At which pressure does Sr2Ti2Se3O3 (Cmmm) attain a volume per atom of 17.9 Å³ (tolerance 0.1 Å³)? This is addressed with PBE calculations performed in VASP. Calculations are available only at the following settings: 0, 1.5, 3, 4.5 and 6 GPa.

The first setting, 0 GPa, yields 18.7 Å³. The current value is too high. Since pressure lowers the volume per atom, the next run uses 1.5 GPa and gives 18.4 Å³. The linear estimate is 4.0 GPa. The nearest setting, 4.5 GPa, is calculated next and gives 17.9 Å³. The target of 17.9 Å³ is thus reached within tolerance after three runs.